The task is to find the biaxial strain in the (0001) plane at which ZnS (wurtzite) has a mean nearest-neighbour distance of 2.3270 Å, to within 0.0020 Å. The calculations use PET-MAD-S 1.6 in UPET 0.3.1. Only the following settings are available for runs: -2, -1, 0, +1 and +2 %.

At +1 %, the starting point, the result is 2.3427 Å. At this stage the value is too high. Physics helps with the next step: stretching a crystal usually moves its atoms apart. We therefore choose -1 %, which gives 2.3220 Å. The results at -1 % and +1 % bracket the target. A run at 0 %, between the two, yields 2.3342 Å. Between -1 % and 0 %, which are adjacent settings, the result crosses the target of 2.3270 Å. Neither of them is within the tolerance, however. Of the two, -1 % comes closest with 2.3220 Å. Drawing a straight line between the two results, we would expect the target at about -0.6 %.